**Finding the pressure at which TaPtSe4 (P2/m) reaches a target lattice parameter c**

The question is at which pressure the lattice parameter c of TaPtSe4 (P2/m) reaches 6.1947 Å, within 0.0050 Å. This can be answered with calculations using PBE+D3(BJ) in VASP. Runs can be set up at 0, 1, 2 and 3 GPa, but not at any setting other than these.

The first calculation is at 0 GPa and yields 6.2600 Å. The value so far is too high. Since pressure usually shortens the lattice parameters, the next setting to try is 2 GPa, which gives 6.2102 Å. A straight line through the last two runs reaches the target at about 2.6 GPa. The nearest available setting is 3 GPa, which gives 6.1841 Å. The search ends without a match. Settings 2 GPa and 3 GPa are neighbours, and their results bracket 6.1947 Å, yet both fall outside the tolerance. Of the two, 3 GPa comes closest at 6.1841 Å. Interpolating linearly between them puts the target at roughly 2.6 GPa.